Among 13 films with (11-20) faces, we look for one with an ionisation energy of 5.339 eV, within 0.100 eV, calculating each candidate separately with r2SCAN in GPAW 26.7.0. The table lists the band gap of each candidate, taken from earlier calculations.

<table>
<tr><th>candidate</th><th>crystal structure</th><th>film</th><th>band gap (eV)</th></tr>
<tr><td>HgCdTe2(11-20)</td><td>R3m</td><td>7.0 Å</td><td>1.37</td></tr>
<tr><td>CuRhO2(11-20)</td><td>R-3m</td><td>6.1 Å</td><td>0.26</td></tr>
<tr><td>BaAgAs(11-20)</td><td>P6_3/mmc</td><td>9.1 Å</td><td>0.67</td></tr>
<tr><td>YH2Cl(11-20)</td><td>P6/mmm</td><td>15.2 Å</td><td>1.38</td></tr>
<tr><td>Al2PN(11-20)</td><td>P3m1</td><td>6.9 Å</td><td>1.99</td></tr>
<tr><td>NaCNO(11-20)</td><td>R3m</td><td>3.5 Å</td><td>5.61</td></tr>
<tr><td>CdZnS2(11-20)</td><td>R3m</td><td>11.8 Å</td><td>2.27</td></tr>
<tr><td>KCrS2(11-20)</td><td>R-3m</td><td>7.2 Å</td><td>0.58</td></tr>
<tr><td>AlIn2SbAs2(11-20)</td><td>P3m1</td><td>4.3 Å</td><td>1.82</td></tr>
<tr><td>Zn2BeSe2S(11-20)</td><td>P3m1</td><td>5.7 Å</td><td>2.56</td></tr>
<tr><td>SiGe3(11-20)</td><td>R3m</td><td>9.9 Å, H-capped</td><td>1.24</td></tr>
<tr><td>Ca3SeS2(11-20)</td><td>P-6m2</td><td>6.0 Å</td><td>2.23</td></tr>
<tr><td>YTlS2(11-20)</td><td>R-3m</td><td>7.9 Å</td><td>2.14</td></tr>
</table>

The choice here is guided by earlier results for films with (11-20) faces: a larger band gap mostly comes with a higher ionisation energy.

1. We start with CdZnS2(11-20), which gives 6.237 eV.
2. To bring the value down, the search moves to a smaller band gap. With 1.24 eV, SiGe3(11-20) is chosen, and it gives 4.562 eV.
3. A linear estimate based on the last two results points to a band gap of about 1.72 eV, and AlIn2SbAs2(11-20), the nearest remaining candidate at 1.82 eV, yields 5.417 eV.

With this result, the search has found its crystal after three runs.